Finding the share of In replaced by Ga that gives ScInN2 (P3m1) a target Poisson's ratio

Goal of this workflow: a Poisson's ratio of 0.3392 (within 0.0007) for ScInN2 (P3m1), reached by adjusting the share of In replaced by Ga. Each run is an r2SCAN+D3(BJ) calculation in the unnamed code. The set of settings that can be run is fixed to 0, 33.3, 66.7 and 100 %.

Our first setting is 0 %, which gives 0.3459. With the first run at the end of the range already too high, every remaining candidate lies on one side. The workflow picks 33.3 % and obtains 0.3392. The result falls within the tolerance, which completes the search.